# Search among point defects in crystals that contain carbon for a target defect formation energy

Among 12 point defects in crystals that contain carbon, a crystal with a defect formation energy of 2.716 eV (tolerance 0.200 eV) is sought. Each candidate is calculated separately with PET-OMat-S in UPET 0.3.1.

Table: outward shift of the neighbours of each candidate, taken from earlier calculations.

<table>
<tr><th>candidate</th><th>crystal structure</th><th>defect</th><th>mean outward shift of neighbours (Å)</th></tr>
<tr><td>ZrHfCN</td><td>P3m1</td><td>N vacancy, cell of 35 atoms</td><td>0.07</td></tr>
<tr><td>ZrTiSeC</td><td>R3m</td><td>Ti-on-Zr antisite, cell of 28 atoms</td><td>−0.05</td></tr>
<tr><td>TiTaCN</td><td>R3m</td><td>Ta vacancy, cell of 27 atoms</td><td>0.04</td></tr>
<tr><td>WMoSi4C6</td><td>P3m1</td><td>C vacancy (site 5 of 6), cell of 47 atoms</td><td>−0.10</td></tr>
<tr><td>LiBC5</td><td>Amm2</td><td>C vacancy (site 1 of 3), cell of 27 atoms</td><td>0.07</td></tr>
<tr><td>Hf2CN</td><td>R-3m</td><td>N vacancy, cell of 27 atoms</td><td>0.06</td></tr>
<tr><td>Ti2Ta2C3</td><td>R3m</td><td>C vacancy (site 2 of 3), cell of 27 atoms</td><td>0.06</td></tr>
<tr><td>Ca2Si3C</td><td>R32</td><td>Ca vacancy (next to 4 C, 6 Ca and 10 Si), cell of 23 atoms</td><td>−0.02</td></tr>
<tr><td>Y3C2I</td><td>P-3m1</td><td>Y vacancy (6-fold site), cell of 23 atoms</td><td>0.13</td></tr>
<tr><td>WSiC2</td><td>P6_3mc</td><td>C vacancy (next to 3 Si and 1 W), cell of 31 atoms</td><td>−0.14</td></tr>
<tr><td>MoC</td><td>WC type</td><td>Mo vacancy, cell of 35 atoms</td><td>0.09</td></tr>
<tr><td>SiC</td><td>wurtzite</td><td>Si vacancy, cell of 47 atoms</td><td>0.16</td></tr>
</table>

The choice is guided by earlier results for point defects in crystals that contain carbon: in these, the defect formation energy is mostly higher where the outward shift of the neighbours is larger.

For the C vacancy in Ti2Ta2C3, the first crystal calculated, the defect formation energy comes out as 1.725 eV. The value is too low. The Mo vacancy in MoC, with its larger outward shift of the neighbours of 0.09 Å, is calculated next and yields 5.091 eV. Since the value exceeds the target, the search moves to a smaller outward shift of the neighbours. The N vacancy in ZrHfCN, at 0.07 Å, gives 2.730 eV. This is the crystal that was looked for. No further candidates are examined.